What shear strain between [11-20] and [1-100] puts the mean nearest-neighbour distance of TaMo2B6 (P6/mmm) at 1.9411 Å? Within 0.0010 Å is good enough. We try settings one by one with PET-OMAD-S in UPET 0.3.1. We can't pick any setting we like. We can run at 0, +1.5, +3 and +4.5 %, and only there.

At 0 %, the result is 1.9694 Å. That's our starting point. Too high at the extreme setting. So we can drop that end and look only the other way. +3 % is next. The result is 1.9507 Å. The straight line through the last two results reaches the target near +4.5 %. So next is +4.5 %, the closest we have. That gives 1.9414 Å. Close enough to 1.9411 Å. We can stop.

Here is the full list of runs, in the order they were done.

```
strain (%)  mean nearest-neighbour distance (Å)
0                                        1.9694
3                                        1.9507
4.5                                      1.9414
```